Finding the biaxial strain in the (0001) plane that gives Sc2Al2InN5 (R-3m) a chosen volume per atom

The aim here is to find the biaxial strain in the (0001) plane at which the volume per atom of Sc2Al2InN5 (R-3m) reaches 10.836 Å³, to within 0.040 Å³. This was done with calculations using PET-MAD-S 1.6 in UPET. For this part of the report, the only settings that could be modelled were 0, +1.5, +3 and +4.5 %.

Starting at 0 % gives a value of 10.315 Å³. It is known that stretching a crystal usually gives it more volume. As the result up to this point was too low, this pointed towards +1.5 %, which gave 10.569 Å³. The last two runs, joined by a straight line, point to about +3.1 %. At +3 %, the closest setting to that, the value is 10.829 Å³. The result at +3 %, 10.829 Å³, meets the target of 10.836 Å³, and the search was complete after three runs.

The following table brings together all of the runs, listed in the order they were completed.

```
strain (%)  volume per atom (Å³)
0                         10.315
1.5                       10.569
3                         10.829
```